Among 15 crystals that contain titanium, one with a density of 6.39 g/cm³, within 0.10 g/cm³, was sought. Each candidate was calculated in turn with CHGNet 0.3.0 in the chgnet package. Known values of mean atomic mass for the candidates are listed below.

```
candidate           mean atomic mass (u)
SrTiO3 (Amm2)                       36.7
TiCuO2 (R-3m)                       35.9
ZrTiO4 (P2/c)                       33.8
Hf2TiN3 (Immm)                      74.5
TiB2 (P6/mmm)                       23.2
TiIrO4 (I-4m2)                      50.7
LiTiO2 (R3m)                        21.7
Sr2TiCoO6 (P4/mmm)                  37.8
HfTiMo2O8 (P2/m)                    45.5
TiSi2O6 (C222)                      22.2
BaTi2PbO6 (P4/mmm)                  53.6
TiO2 (rutile)                       26.6
BaNaTiBiO6 (F-43m)                  51.3
TiAl2BiO6 (R3)                      40.7
TiVCN (P4/mmm)                      31.2
```

Candidates were chosen using a trend seen in earlier results for crystals that contain titanium, where a higher mean atomic mass mostly came with a higher density. First, TiO2 was calculated, giving 4.13 g/cm³. The value fell short of the target, so the search moved to a higher mean atomic mass, taking TiAl2BiO6 (40.7 u). It gave 6.35 g/cm³. The search ended here, since this crystal was the one being looked for.